**Screening crystals of four elements for a given shear modulus**

Among 11 crystals of four elements, which one comes to a shear modulus of 97.4 GPa, within 3.0 GPa? To find out, PET-OMAD-S calculations are run in UPET 0.3.1, one crystal at a time. Here are the volumes per atom of all candidates, taken from earlier calculations.

| candidate | structure | volume per atom (Å³) |
|---|---|---|
| TaGaGeC | R3m | 16.8 |
| Al2Ga2PN3 | Pmm2 | 12.8 |
| In4Sb2AsP | R3m | 30.6 |
| HfNbWC3 | P3m1 | 11.1 |
| Mg2Al3InS8 | R-3m | 19.5 |
| Pt6SiGeSn | P-6 | 15.6 |
| ScAl2B5P8 | Cm | 14.6 |
| Mg2CdHgTe4 | P3m1 | 33.9 |
| Mg2AgPdSb2 | P-4m2 | 21.5 |
| ZnCd2Hg2S5 | Cm | 23.7 |
| Mg2TiSiO6 | R3 | 9.5 |

Earlier results for crystals of four elements show that those with a larger volume per atom mostly have a lower shear modulus. This guides the choice of the next candidate. First calculated: Mg2Al3InS8, giving 30.0 GPa. Too low, so a smaller volume per atom is wanted next. Mg2TiSiO6, with 9.5 Å³, gives 98.3 GPa. That matches the target 97.4 GPa within the tolerance, and the search ends after two runs.